## Which share of Cl replaced by Br brings KCl (rock salt) to the target entropy at 298 K?

At which share of Cl replaced by Br does the entropy at 298 K of KCl (rock salt) come to 45.32 J/(K·mol of atoms), within 0.30 J/(K·mol of atoms)? We answer this with PBEsol calculations in VASP. Calculations are only available at the following settings: 0, 25, 50, 75 and 100 %.

To begin with, we calculate at 0 % and get 41.41 J/(K·mol of atoms). A first run at the outermost setting gave a value that was too low. The only way to go from there is toward the other end, so we tried 50 % next and got 45.31 J/(K·mol of atoms). That is inside the tolerance for a target of 45.32 J/(K·mol of atoms), so we stop after two runs.